Selection of a crystal with a given minimum direct gap from a set of crystals that contain aluminium

The task is to identify which of 9 crystals that contain aluminium has a minimum direct gap of 1.139 eV within 0.070 eV. Candidates are calculated one after another with PBE, using VASP. The candidates are listed below together with their mean nearest-neighbour distance, taken from earlier calculations.

| candidate | mean nearest-neighbour distance (Å) |
|---|---|
| LaAl2BiO6 (P-3m1) | 1.9773 |
| YScAl2N4 (Pm) | 1.9659 |
| Al2Ga2PN3 (Fmm2) | 1.9906 |
| AlF3 (R-3c) | 1.8225 |
| Al3Ga2InN6 (P31m) | 1.9375 |
| Al2Ga2BP5 (R3m) | 2.2578 |
| BaTiAl2O6 (R32) | 1.9325 |
| Al2Ga2InN5 (Cm) | 1.9368 |
| AlGa3InAs5 (Imm2) | 2.5104 |

The choice of the next candidate was guided by earlier results for crystals that contain aluminium, according to which the minimum direct gap mostly falls as the mean nearest-neighbour distance rises. Starting with Al2Ga2BP5, a value of 0.771 eV is obtained. As the value falls short of the target, a candidate with a smaller mean nearest-neighbour distance is chosen, namely Al2Ga2PN3 (1.9906 Å), which yields 1.171 eV. This is within the tolerance of the target, 1.139 eV, and this crystal is therefore identified as the one sought. The search ended after two runs.